**Screening crystals that contain nickel for a target transverse speed of sound**

I am looking for a crystal among 11 crystals that contain nickel whose transverse speed of sound is 2.102 km/s, give or take 0.060 km/s. Each candidate is calculated separately with PET-OMat-S in UPET. The mean atomic mass of each candidate is known in advance, as listed here.

```
candidate    structure  mean atomic mass (u)
In2NiCu2Ag3       Amm2                 92.38
Fe2Ni9Pt          Cmmm                 69.58
Fe2Co2NiPd3       P2/m                 75.94
In3Ni6CuAu2       Pmm2                 96.18
FeNi5             Pmmm                 58.22
VNi2Si            Pmm2                 49.10
NbNiRuSi2        I-4m2                 61.77
NiPtSiGe        Pmn2_1                 88.62
Hf2NiRu         P4/mmm                129.19
Al6NiRh2Ru3       Cmmm                 60.80
NiPtRh2Pb8        P422                176.43
```

Earlier results for crystals that contain nickel show that those with a higher mean atomic mass mostly have a lower transverse speed of sound. This relation guides the choice among the candidates.

The first calculation, for FeNi5, gives a transverse speed of sound of 3.215 km/s.

Above the target, so next comes Hf2NiRu, whose mean atomic mass is higher at 129.19 u. It gives 2.115 km/s.

The result meets the target value 2.102 km/s, so this is the crystal I was looking for.